We want the band gap of ZnTe (zinc blende) to come to 0.59 eV, give or take 0.02 eV, by changing the share of Zn replaced by Cd. Each run is a calculation with PBE in the unnamed plane-wave code. Only the following settings are available for runs: 0, 25, 50, 75 and 100 %.

We begin at 25 % and obtain 0.88 eV. The first value lies above the target. To learn which way to move, we add a run at 75 %, giving 0.67 eV. The linear estimate from the last two runs is about 94 %. The nearest setting we can use is 100 %, and it yields 0.59 eV. This result is close enough to the target of 0.59 eV, and we stop here after three runs.